## A target elastic constant C13 among crystals of the NiAs type

The search here runs through 13 crystals of the NiAs type, looking for an elastic constant C13 of 58 GPa within 3 GPa. Each candidate is calculated in turn with PET-OMat-S, using UPET. For every candidate, the mean nearest-neighbour distance is known from previous calculations:

\begin{tabular}{lr}
\hline
candidate & mean nearest-neighbour distance (Å) \\
\hline
ZrTe & 2.936 \\
RhPb & 2.784 \\
ZrN & 2.300 \\
FeSe & 2.563 \\
WN & 2.201 \\
TaCu & 2.454 \\
PtAs & 2.645 \\
AlAg & 2.816 \\
NiS & 2.375 \\
CoRh & 2.592 \\
HfN & 2.303 \\
ScTe & 2.962 \\
CoPt & 2.649 \\
\hline
\end{tabular}

A useful pattern holds for crystals of the NiAs type in earlier results: a larger mean nearest-neighbour distance mostly comes with a lower elastic constant C13.

To begin, TaCu is calculated. Its elastic constant C13 is 122 GPa. Too high, then. Next is CoPt, whose mean nearest-neighbour distance of 2.649 Å is larger, and it yields 116 GPa. Above the target, then. Next in line is AlAg, chosen for its larger mean nearest-neighbour distance of 2.816 Å, and it gives 57 GPa. This crystal fits, and the search ends here.